Searching crystals that contain barium for a chosen effective electron mass

We look for a crystal among 12 crystals that contain barium with an effective electron mass of 0.578 mₑ. A deviation of up to 0.020 mₑ is accepted. Each candidate is calculated separately with GPAW at the PBEsol level. Earlier calculations give the band gap of each candidate. The table below lists them.

| candidate | structure | band gap (eV) |
|---|---|---|
| BaSrTi2O6 | Pmma | 1.792 |
| Ba2SrTi3O9 | Pm | 1.988 |
| CsBaI3 | Pnma | 3.611 |
| BaHfS3 | cubic perovskite | 0.522 |
| Ba3HfAl2O8 | Cm | 2.695 |
| BaSrP4O12 | P2/m | 5.211 |
| BaAl2SnO6 | I-42m | 0.873 |
| Ba3ZrTi2O9 | P-3m1 | 2.103 |
| Ba2ZnTeO6 | Fm-3m | 0.815 |
| BaMgZrTiO6 | F-43m | 1.526 |
| BaSrHfTiO6 | I-4 | 2.541 |
| BaTi2PbO6 | Amm2 | 2.242 |

Earlier results for crystals that contain barium show a trend. Those with a larger band gap mostly have a larger effective electron mass. We use this to guide the choice. First up is BaHfS3, with an effective electron mass of 0.208 mₑ. The result is below the target. The next candidate should have a larger band gap. We take BaSrHfTiO6, whose band gap is 2.541 eV, and get 0.672 mₑ. Drawing a straight line through the last two results gives a band gap of about 2.132 eV. We pick Ba3ZrTi2O9, whose band gap of 2.103 eV is closest. It gives 0.589 mₑ. This crystal meets the target of 0.578 mₑ within the tolerance. We stop here, after three runs.